The target is a lattice parameter a of 4.3704 Å for TaC (rock salt), within 0.0050 Å, and the variable to adjust is the share of Ta replaced by W. Each run was a calculation with PET-OMAD-S in UPET 0.3.1. Only a fixed set of settings was available for the calculations, namely 0, 25, 50, 75 and 100 %, so the answer has to be one of these.

Starting at 0 % gives a value of 4.4399 Å.

The first run used the setting at one end of the available range, and the value it gave was too high. This meant that only the settings on one side of it were left to try, so the next run used 50 %, which gave 4.3941 Å.

A straight line through the last two runs reaches the target at about 76 %. The nearest available setting is 75 %, which gives 4.3709 Å.

This is close enough to 4.3704 Å to meet the tolerance, and so the search ended.